Matching a target substitution energy within a set of point defects in crystals that contain silicon

Which of 10 point defects in crystals that contain silicon has a substitution energy of 1.2 eV, within 0.2 eV? To find out, we calculate the substitution energy for one candidate after another with SevenNet-l3i5 in SevenNet.

For each candidate, the change in volume per atom is known from earlier work, and the table below summarises it.

| candidate | crystal structure | defect | change in volume (%) |
|---|---|---|---|
| Si2N2O | Cmc2_1 | Sb-doped, cell of 30 atoms | 3.31 |
| Ti3WSi8 | Amm2 | Sn-doped, cell of 48 atoms | 1.24 |
| Zr4Co7Si6 | Im-3m | W-doped, cell of 34 atoms | −1.77 |
| SiGe4Sn | P3m1 | As-doped, cell of 24 atoms | 0.41 |
| ZrHfSi2S2 | P4mm | Sn-doped, cell of 24 atoms | 2.74 |
| Si3Sn | P-4m2 | Bi-doped, cell of 32 atoms | 1.00 |
| CoNi3Si8 | Pm-3m | Ge-doped, cell of 24 atoms | 0.85 |
| MnCo2Si | Heusler | In-doped, cell of 32 atoms | 2.11 |
| ZnSiN2 | P3m1 | Al-doped, +1.2% biaxial strain in the (0001) plane, cell of 36 atoms | 0.14 |
| Si4GeSn3 | Cm | Sb-doped, cell of 32 atoms | 1.55 |

Since earlier results for point defects in crystals that contain silicon show that those with a larger change in volume per atom mostly have a higher substitution energy, we let the change in volume per atom guide which candidate comes next.

For Sb-doped Si2N2O, the first candidate, the calculation yields 5.7 eV.

Because the result is too high, we choose Al-doped ZnSiN2 next, whose change in volume per atom of 0.14 % is smaller. Its value is −0.6 eV.

Drawing a straight line through the two latest results suggests a change in volume per atom of roughly 1.05 %. The closest remaining crystal is Bi-doped Si3Sn, at 1.00 %, which yields 0.8 eV.

A linear estimate based on the last two results points to a change in volume per atom of about 1.25 %. Among the candidates still open, Sn-doped Ti3WSi8 (1.24 %) is nearest, giving 1.2 eV.

This crystal meets the tolerance, and the search closes after four runs.